**Finding the biaxial strain in the (010) plane that gives Al6Ni5Pd (C2/m) a chosen strain normal to the plane**

The aim is to find the biaxial strain in the (010) plane that gives Al6Ni5Pd (C2/m) a strain normal to the plane of 1.072 %, to within 0.200 %. Runs with PBEsol in CP2K settle the question. Runs are available only at the following settings: -1.5, -0.75, +0.75 and +1.5 %.

At +0.75 %, the starting point, the result is −1.036 %. Going to −1.5 % is the natural next step, because the value is too low and a crystal that is stretched in a plane usually gets thinner across it. The run at −1.5 % gives 2.303 %.

Drawing a straight line through the last two results puts the target near −0.67 %. The closest setting on offer is −0.75 %, and it gives 1.161 %. This result is close enough to the target of 1.072 %, and the search stops after three runs.

The following table gathers every run described so far, listed in the order they were done.

| strain (%) | normal strain (%) |
|---|---|
| 0.75 | −1.036 |
| −1.5 | 2.303 |
| −0.75 | 1.161 |